Calculations with PBE in CP2K, one candidate at a time, should find which of 11 films that contain aluminium has an ionisation energy of 7.5 eV within 0.1 eV. r2SCAN provides the relaxed crystal structures that these calculations start from. The following table collects the band gap of the candidates, as earlier calculations give it.

```json
[
  {"candidate": "GaAlAs2(010)", "crystal structure": "Cm", "film": "10.0 Å", "band gap (eV)": 1.4},
  {"candidate": "Li3Al2GaO6(010)", "crystal structure": "C2/m", "film": "12.8 Å", "band gap (eV)": 3.5},
  {"candidate": "LuScAlN3(010)", "crystal structure": "Imm2", "film": "4.5 Å", "band gap (eV)": 1.0},
  {"candidate": "NbAlO4(010)", "crystal structure": "Pbcn", "film": "5.6 Å", "band gap (eV)": 3.9},
  {"candidate": "Al3AsPN(11-20)", "crystal structure": "P3m1", "film": "7.3 Å", "band gap (eV)": 1.4},
  {"candidate": "Al3SbAs2(11-20)", "crystal structure": "P3m1", "film": "4.1 Å", "band gap (eV)": 1.9},
  {"candidate": "Al7Sb2As5(110)", "crystal structure": "–", "film": "14 Å, Sb at the surface", "band gap (eV)": 0.4},
  {"candidate": "AlGaIn3Sb5(11-20)", "crystal structure": "R3m", "film": "4.5 Å", "band gap (eV)": 1.2},
  {"candidate": "AlGa2InSb4(11-20)", "crystal structure": "R3m", "film": "4.4 Å", "band gap (eV)": 1.2},
  {"candidate": "AlGa2As3(100)", "crystal structure": "Imm2", "film": "4.0 Å", "band gap (eV)": 1.8},
  {"candidate": "ScAlIn2N4(010)", "crystal structure": "Cm", "film": "6.8 Å", "band gap (eV)": 1.4}
]
```

The choice follows a trend from earlier results for films that contain aluminium: those with a larger band gap mostly have a higher ionisation energy.

1. We begin with AlGaIn3Sb5(11-20) and obtain 4.8 eV.
2. Too low, so we pick a crystal with a larger band gap, namely NbAlO4(010) at 3.9 eV. It yields 7.4 eV.

The crystal thus fulfils the condition, and the search ends after two runs.